For ZnGeP2 (chalcopyrite), we look for the pressure that gives a width of the top valence band of 1.54 eV, accepting a deviation of 0.01 eV. The runs are done with the unnamed plane-wave code at the LDA level. The runs can only be carried out at the following settings: -2, -1, 0, 0.9, 2.1, 4.5, 9, 15, 22.5 and 30 GPa.

The starting point is 0 GPa, with a result of 1.56 eV. Too high. To learn the direction, we make a second run at 2.1 GPa, which yields 1.62 eV. From a linear estimate through the two most recent runs, the target should lie at about −0.70 GPa. The next run is at −1 GPa, the nearest available setting, and gives 1.54 eV. That is close enough to the target, and no further run is needed.